### Dependence of the in-plane stress of Mg2NiAu (P4/mmm) on biaxial strain in the (110) plane

Using revPBE in SIESTA, we search for the biaxial strain in the (110) plane at which Mg2NiAu (P4/mmm) has an in-plane stress of 0.3 GPa, to within 0.1 GPa. Calculations are available only at -1, -0.5, +0.5 and +1 %.

At -0.5 %, the first calculation yields -0.4 GPa.

It is known that more stretching needs more tensile stress. As the result was too low, the search moved to +1 % and obtained 0.7 GPa.

A straight line through the last two runs reaches the target at about +0.45 %. The nearest available setting, +0.5 %, gives 0.3 GPa.

The target of 0.3 GPa is thus met within the tolerance, and the search stops here.